At which biaxial strain in the (0001) plane does the mean nearest-neighbour distance of ZrReTeS3 (P3m1) reach 2.524 Å, within 0.001 Å? Calculations with PBE+D3(BJ) in GPAW 26.7.0 answer this. The runs are limited to -1.2, 0, +1.2 and +2.4 %.

A run at 0 % comes first. It gives 2.528 Å.

The value so far is too high. We know that stretching a crystal usually moves its atoms apart. This points to −1.2 % as the next setting. It gives 2.524 Å.

The result lies within the tolerance. No further runs are needed.